The biaxial strain in the (100) plane at which the mean nearest-neighbour distance of NbV2WO8 (Cmm2) reaches 1.944 Å, within 0.001 Å, is determined from calculations with PBEsol in VASP 6.6.1. The settings accessible to the calculations are restricted to -2.4, -1.2, 0, +1.2 and +2.4 %.

The initial run is performed at 0 % and gives 1.937 Å. It is known that stretching a crystal usually moves its atoms apart. With the value so far too low, +1.2 % was therefore calculated next, giving 1.942 Å. Although the last step was in the correct direction, it was too small. A run at +2.4 %, further along, yields 1.944 Å. The target value, 1.944 Å, is thus reached within the tolerance, and the search was stopped.